For Mo2TeS3 (single layer), we look for the share of S replaced by Se that brings the lattice parameter a to 3.308 Å, within 0.005 Å. The runs are done with PBE in GPAW. Runs can only be done at 0, 33.3, 66.7 and 100 %. Nothing in between is available.

The first run, at 66.7 %, gives 3.340 Å. Too high so far, and one run alone gives no direction. At 100 %, the second run yields 3.374 Å.

The linear estimate from the last two runs puts the target near 35 %. We run at 33.3 %, the closest setting, and obtain 3.306 Å. This meets the tolerance, which ends the search after three runs.